I want to find the pressure at which Si5Ge (P3m1) has a minimum direct gap of 1.21 eV, within 0.01 eV. For this I use PBE in VASP. I can only run the calculation at 0, 1, 2, 3 and 4 GPa, so I will restrict the search to these settings.

I begin at 0 GPa, which gives 1.17 eV. My first run used a setting at one end of the range, and the value came out too low. That leaves settings on one side only, so I try 2 GPa next, which gives 1.24 eV. Drawing a straight line through the last two results, I expect the target near 1.1 GPa. I take the closest available setting, 1 GPa, and get 1.21 eV. That meets the target 1.21 eV within the tolerance, and I stop.